At which biaxial strain in the (0001) plane does the volume per atom of CaCN2 (R-3m) reach 14.915 Å³, within 0.030 Å³? Calculations with r2SCAN in VASP 6.6.1 answer this. The available settings are limited to -0.8, 0, +0.8 and +1.6 %.

The first run, at +0.8 %, gives 14.733 Å³.

So far the value is too low. It is known that stretching a crystal usually gives it more volume. This points to +1.6 % as the next setting. The result is 14.906 Å³.

This matches the target of 14.915 Å³ within the tolerance. The search stops here.